Biaxial strain in the (0001) plane required for a target volume per atom in NbW2MoS8 (P3m1)

A target volume per atom of 17.76 Å³, with a tolerance of 0.02 Å³, is set for NbW2MoS8 (P3m1). The required biaxial strain in the (0001) plane is located by calculations with rev-vdW-DF2 in VASP. No settings other than -1.5, -1, -0.5 and 0 % can be used for runs.

The search is started at 0 %, where 18.22 Å³ is obtained.

The value obtained so far is too high. Since stretching a crystal usually gives it more volume, -0.5 % was run next, and 18.07 Å³ was obtained.

By linear estimate, the target should be reached at about -1.53 %. The next run is therefore made at -1.5 %, which gives 17.77 Å³.

The search is concluded after three runs. The setting -1.5 % gives 17.77 Å³, which meets the target of 17.76 Å³.